The workflow varies the strain along [001] under uniaxial stress for Sc2Ni2Sn (P4/mbm). It stops when the calculated mean nearest-neighbour distance is within 0.001 Å of 2.636 Å. All runs use PBE in VASP. Runs are possible only at the following settings: -1.5, -0.75, 0, +0.75 and +1.5 %.

The search starts at 0 %. The result is 2.630 Å. The value is too low. One run is not enough to know which way to go. A second run at +0.75 % provides this. It gives 2.628 Å. A linear estimate from the last two runs puts the target near -2.25 %. The closest setting that can be used is -1.5 %. It gives 2.635 Å. This meets the tolerance. The workflow ends the search.